### Finding the biaxial strain in the (001) plane that gives TiSi2 (Fddd) its target mean nearest-neighbour distance

Task for TiSi2 (Fddd): tune the biaxial strain in the (001) plane until the mean nearest-neighbour distance hits 2.5266 Å, within 0.0005 Å. All runs use PET-OMAD-S in UPET. The setup allows runs at -2.4, -1.2, 0, +1.2 and +2.4 % and at no other settings.

First run at +2.4 %: 2.5300 Å. The current value is too high. Because stretching a crystal usually moves its atoms apart, the search continues with +1.2 % and gets 2.5264 Å. This meets the target of 2.5266 Å, so no further runs are needed. An interpolation between the runs puts an exact 2.5266 Å near +1.27 %.